The task here is to pick out, from 10 crystals of two elements, one with an effective electron mass of 0.37 mₑ to within 0.01 mₑ. The effective electron mass is calculated one crystal after another, using r2SCAN in GPAW. Here is the band gap for each candidate, taken from earlier calculations.

| candidate | structure | band gap (eV) |
|---|---|---|
| NaN3 | R-3m | 4.5 |
| KF | rock salt | 6.9 |
| K2Te | antifluorite | 2.6 |
| Li2Se | Pn-3m | 3.0 |
| SnS | Cmcm | 0.4 |
| MgSe | rock salt | 2.5 |
| AlAs | zinc blende | 1.8 |
| SiO2 | P2_1 | 6.4 |
| RbH | rock salt | 3.3 |
| NaCl | rock salt | 6.0 |

Earlier results for crystals of two elements show that those with a larger band gap mostly have a larger effective electron mass as well. That guides which candidate to try. The first run is for NaCl: 0.41 mₑ. Too high. Going to a smaller band gap, I picked NaN3 (4.5 eV), which gives 1.47 mₑ. Against the rule of thumb, NaN3 moved away from the target. Band gap is a guide, not the whole story. To bring the result down, we choose SnS, whose band gap is smaller at 0.4 eV. The calculation gives 0.24 mₑ. That's too low, so next is a crystal with a larger band gap: AlAs, at 1.8 eV. It gives 0.31 mₑ. A straight line through the last two results puts the target at a band gap of about 3.0 eV. Among the remaining candidates, Li2Se comes nearest, at 3.0 eV. It gives 0.37 mₑ. This result fits, so this crystal is the answer and the search ends.